Tuning the density of GeSn (R3m) by share of Ge replaced by Si

This entry determines, by GFN1-xTB calculations in tblite, the share of Ge replaced by Si at which GeSn (R3m) attains a density of 4.51 g/cm³ within 0.05 g/cm³. Calculations can be done at 0, 40, 60, 80 and 100 % and at no other settings.

Beginning with 60 %, I get 4.89 g/cm³. Too high. To find the direction I need a second point, and at 40 % I obtain 5.11 g/cm³. A straight line through the last two runs reaches the target at about 95 %. The nearest setting available is 100 %, which gives 4.54 g/cm³. With this value inside the tolerance, the search is complete after three runs.